In this part I wanted to find out at which biaxial strain in the (001) plane the mean nearest-neighbour distance of NaYCo4O8 (F-43m) reaches 1.9457 Å, within 0.0005 Å. To answer this I ran calculations with r2SCAN in VASP. Runs were possible only at -3, -2, -1 and 0 %, so I had to choose from these values.

I began with a run at 0 %, which gave 1.9525 Å. Because stretching a crystal usually moves its atoms apart, and my value was too high, I tried -1 % next and obtained 1.9490 Å. Using the last two runs for a linear estimate, I expected the target at roughly -1.9 %. At -2 %, the closest setting I had, the result was 1.9456 Å. Because this result is within the tolerance of the target, I did not need any further runs.